Worked solution: matching the effective hole mass of Zn2AsBr (P2) by choice of biaxial strain in the (001) plane

Problem: at which biaxial strain in the (001) plane does the effective hole mass of Zn2AsBr (P2) reach 0.306 mₑ, within 0.005 mₑ? I answer this with PBE+D3(BJ) calculations in VASP 6.6.1. For the calculations, I am limited to -0.8, 0, +0.8 and +1.6 %.

The first run, at 0 %, gives 0.271 mₑ. This is too low, and one run does not tell me which way to go, so I try +1.6 %. It gives 0.195 mₑ. The straight line through the last two runs crosses the target at about −0.74 %. I therefore calculate at −0.8 %, the nearest setting, which yields 0.303 mₑ. With this I have met the target of 0.306 mₑ after three runs.

Here is the full list of runs, kept in the order I ran them.

| strain (%) | hole mass (mₑ) |
|---|---|
| 0 | 0.271 |
| 1.6 | 0.195 |
| −0.8 | 0.303 |